At which pressure does MgAlInO4 (R3m) have a minimum direct gap of 2.868 eV, to within 0.009 eV? Calculations with PBE in ABINIT are used to answer this. We can run the calculations at 0, 1.5, 3 and 4.5 GPa, and at no other settings.

Starting at 0 GPa, the calculation gives 2.683 eV. Too low at the extreme setting means the remaining settings are all on one side. The next run uses 3 GPa and returns 2.804 eV. The linear estimate through the last two points is about 4.6 GPa. At 4.5 GPa, the nearest setting available, the result is 2.862 eV. This lies within the tolerance, so the search ends here.